We have 12 crystals that contain chromium and want one with a degree of spin polarisation near the Fermi level of 69 %, within 4 %. The degree of spin polarisation near the Fermi level is calculated for one candidate at a time, with rSCAN using VASP 6.6.1. These calculations start from structures that had been relaxed with PBEsol, not with the method used for the values themselves. We start from the mean atomic mass, which is known for all candidates. It is listed here:

| candidate | structure | mean atomic mass (u) |
|---|---|---|
| CrCuTe2 | P-3m1 | 92.69 |
| CrFeSi2 | P2_1 | 41.00 |
| CrAgTe2 | P-3m1 | 103.77 |
| Ti4CrN5 | Immm | 31.35 |
| NbCr2AlSe6 | R3 | 69.77 |
| TaCrC2 | R-3m | 64.24 |
| Zr2Ti2CrN5 | Immm | 40.02 |
| HfCrNO | R3m | 65.12 |
| Nb4CrN5 | P-6m2 | 49.37 |
| Cr2AlAs | P2_1 | 51.47 |
| CrSb | NiAs type | 86.88 |
| CrAuTe2 | P-3m1 | 126.04 |

Among crystals that contain chromium, earlier results show a general pattern: where the mean atomic mass is higher, the degree of spin polarisation near the Fermi level is mostly higher as well. This helps guide the search.

First we calculate CrFeSi2 and obtain 43 %. That is too low, so the next candidate should have a higher mean atomic mass: TaCrC2, at 64.24 u. It gives 30 %. The result for TaCrC2 moved away from the target, against the rule of thumb. So the mean atomic mass is not all that counts. The search continues. As the value falls short of the target, a crystal with a higher mean atomic mass is chosen next. This is CrCuTe2, at 92.69 u, and the result is 68 %. That is close enough to 69 %, and the search ends with this crystal.